Using optB88-vdW in CP2K, we calculate the maximum zone-centre phonon frequency without LO shift of 8 crystals of space group P-4m2 one by one until a value of 604 cm⁻¹, within 20 cm⁻¹, is found. For each candidate, the volume per atom from earlier calculations is given below.

| candidate | volume per atom (Å³) |
|---|---|
| YGaN2 | 15.0 |
| GaBAs2 | 18.8 |
| ZnSnAs2 | 26.8 |
| LiInSe2 | 26.7 |
| Cd2TeSe | 33.1 |
| ZnSnSb2 | 33.4 |
| KInSe2 | 35.6 |
| Ga2SbAs | 27.3 |

The choice of candidates follows a trend from earlier results for crystals of space group P-4m2: a larger volume per atom mostly comes with a lower maximum zone-centre phonon frequency without LO shift.

ZnSnSb2 is calculated first and gives a maximum zone-centre phonon frequency without LO shift of 194 cm⁻¹. Since the result falls short of the target, the next candidate has a smaller volume per atom. This is YGaN2 (15.0 Å³), which gives 601 cm⁻¹. This crystal is therefore the one sought, found after two runs.